The question addressed here is which of 12 crystals of three elements has a density of 5.60 g/cm³, within 0.30 g/cm³. The density is calculated with LDA+SOC in VASP 6.6.1 for one candidate at a time. For all candidates the mean atomic mass is known in advance, as the following table shows.

| candidate | mean atomic mass (u) |
|---|---|
| MgCdSe2 (P3m1) | 74 |
| LiMgAs (half-Heusler) | 35 |
| BaScO3 (cubic perovskite) | 46 |
| TiTa2W (Heusler) | 148 |
| Ca3AsP (Pm-3m) | 45 |
| ScInCu2 (Heusler) | 72 |
| BaTaO3 (cubic perovskite) | 73 |
| HfInCu2 (Heusler) | 105 |
| MgZnSe2 (P3m1) | 62 |
| Ge2Sb2Te5 (P-3m1) | 114 |
| Ca3SbAs (Pm-3m) | 63 |
| BaNbO3 (cubic perovskite) | 56 |

Earlier results for crystals of three elements show that those with a higher mean atomic mass mostly have a higher density, and this trend guides the choice of candidates. The first candidate is Ge2Sb2Te5, and its density is calculated to be 6.62 g/cm³. Since this is too high, a crystal with a lower mean atomic mass is taken next: HfInCu2, with a mean atomic mass of 105 u, which gives 11.46 g/cm³. Contrary to what the rule of thumb suggests, the value for HfInCu2 lies further from the target, and the mean atomic mass clearly does not account for everything. The search proceeds nonetheless. With the value too high, the next choice is BaNbO3, which has a lower mean atomic mass of 56 u and gives 6.99 g/cm³. Drawing a straight line through the two most recent results places the target near a mean atomic mass of 41 u, so Ca3AsP, the closest of those left at 45 u, is calculated next and yields 2.53 g/cm³. A linear estimate based on the last two results suggests a mean atomic mass of about 53 u. Of the remaining crystals, BaScO3 (46 u) lies nearest to this, and its result is 5.52 g/cm³. With this result, the crystal in question is identified as the one that was sought, after five runs in total.